Target density for Gd2SeO2 (P-3m1): search over strain along [0001] under uniaxial stress

Goal: a density of 8.10 g/cm³ for Gd2SeO2 (P-3m1), within 0.01 g/cm³, by varying the strain along [0001] under uniaxial stress. All runs use PBEsol in the unnamed plane-wave code. Runs are possible only at -0.75, 0, +0.75 and +1.5 %.

Starting at 0 %, the result is 8.07 g/cm³. It is known that stretching a crystal usually lowers its density. As the value so far is too low, −0.75 % is chosen next and yields 8.10 g/cm³. The tolerance is met, which completes the search after two runs.